The question is at which strain along [110] under uniaxial stress the density of HfN (rock salt) reaches 13.660 g/cm³, within 0.009 g/cm³. We answer it with PET-OMat-S calculations in UPET. Each run must use one of the settings -0.8, 0, +0.8 and +1.6 %. Other settings are not available.

The first run, at 0 %, gives 13.721 g/cm³. Known from physics: stretching a crystal usually lowers its density. With the current value too high, the search moves to +0.8 % and obtains 13.677 g/cm³. Since the last step moved toward the target but fell short, we continue in the same direction to +1.6 %, which yields 13.633 g/cm³. No available setting meets the tolerance. The target of 13.660 g/cm³ falls between the results for the neighbouring settings +0.8 % and +1.6 %, yet both miss it by too much. Closest is +0.8 %, which gave 13.677 g/cm³. Interpolating linearly between the two results, the target would be reached at about +1.11 %.